Finding the share of Ga replaced by In at which Ga2O3 (R-3c) reaches a set formation energy

At which share of Ga replaced by In does the formation energy of Ga2O3 (R-3c) reach -1.546 eV/atom, within 0.009 eV/atom? We answer this with PBE calculations in the unnamed plane-wave code. The settings available for the runs are 0, 25, 50, 75 and 100 %, and no others.

Run one is at 100 %. It gives -1.526 eV/atom. The value from the first run, made at the extreme setting, is too high. With only one direction left, we take 50 % next. The result is -1.636 eV/atom.

The target lies between the results at 50 % and 100 %, so we run at 75 %, which lies between them. It gives -1.573 eV/atom. The target of -1.546 eV/atom lies between the results for 75 % and 100 %, which are neighbouring settings, but neither result is within the tolerance. The closest is 100 %, with -1.526 eV/atom. A straight line between the two results reaches the target at about 89 %.